On the pressure required for a given density of TiSi2 (Fddd)

Calculations with LDA, performed in Quantum ESPRESSO 7.5, are used to determine the pressure at which TiSi2 (Fddd) attains a density of 4.555 g/cm³, to within 0.010 g/cm³. The set of settings at which calculations were possible is limited to 0, 4, 8 and 12 GPa.

The starting point is 0 GPa, for which the calculation returns 4.264 g/cm³. The value obtained so far is too low. Since pressure raises the density, the next run uses 8 GPa, which gives 4.465 g/cm³. Drawing a straight line through the two most recent results suggests about 11.6 GPa. The run is therefore made at 12 GPa, the nearest available setting, and yields 4.556 g/cm³. This value meets the target of 4.555 g/cm³ within the tolerance, so no further runs are required.